The task is to determine the biaxial strain in the (100) plane that brings the maximum zone-centre phonon frequency without LO shift of B3As2P (Imm2) to 727.05 cm⁻¹, allowing a deviation of 3.00 cm⁻¹. Each run is a rev-vdW-DF2 calculation in CP2K 2026.2. Consider only 0, +0.8, +1.6 and +2.4 %, since runs at any other setting are not possible here.

The first run, at 0 %, gives 761.57 cm⁻¹. At the outermost setting the value is too high. The remaining candidates all lie on one side, and the next is +1.6 %. This run gives 727.39 cm⁻¹. The result is within the tolerance of the target value, so no further run is needed. The search took two runs.